At what biaxial strain in the (0001) plane does Al2AsP (R3m) have a mean nearest-neighbour distance of 2.4087 Å, within 0.0020 Å? Calculations with PBEsol in VASP answer this. Of all possible settings, only 0, +1.5, +3 and +4.5 % are covered by calculations.

The first run, at 0 %, gives 2.3927 Å. So far the result is too low, and stretching a crystal usually moves its atoms apart. The search therefore moves to +1.5 %, which gives 2.4051 Å.

Moving further in the same direction, to +4.5 %, gives 2.4179 Å. A straight line through the last two runs reaches the target at about +2.3 %. The nearest available setting is +3 %, which gives 2.4136 Å. The target of 2.4087 Å lies between the results for the neighbouring settings +1.5 % and +3 %, but neither result is within the tolerance. The closest is +1.5 %, with 2.4051 Å. A straight line between the two results reaches the target at about +2.1 %.